This search looked for the pressure at which FeSi (P2_13) had a density of 6.325 g/cm³, within 0.010 g/cm³. All runs used PBE in GPAW. The available settings were 0, 2, 4, 6 and 8 GPa, and no runs were made at other values.

The search began with a run at 8 GPa and a result of 6.482 g/cm³. So far the value had been too high. It is established that pressure raises the density, so 6 GPa was chosen for the next run, and it gave 6.431 g/cm³. From the last two runs, a linear estimate placed the target near 1.8 GPa. We used the closest available setting, 2 GPa, and obtained 6.324 g/cm³. That result was close enough to 6.325 g/cm³, so the search stopped after three runs.

Each run described above appears in the table that follows, in the order in which it was carried out.

```
pressure (GPa),density (g/cm³)
8,6.482
6,6.431
2,6.324
```